Calculations with MACE-MPA-0 in MACE 0.3.16 show at which strain along [001] under uniaxial stress the volume per atom of Zr2TiPdSi4 (Pm) comes to 16.34 Å³, within 0.02 Å³. Only the settings 0, +1.5, +3 and +4.5 % are available for runs.

The search begins at 0 %, with a result of 16.05 Å³. The value so far is too low. It is known that stretching a crystal usually gives it more volume. The next run therefore used +1.5 % and gave 16.15 Å³. The last two runs define a straight line. It meets the target near +4.4 %. The nearest setting we can use is +4.5 %, which gives 16.35 Å³. This matches the target within the tolerance, so the search ends after three runs.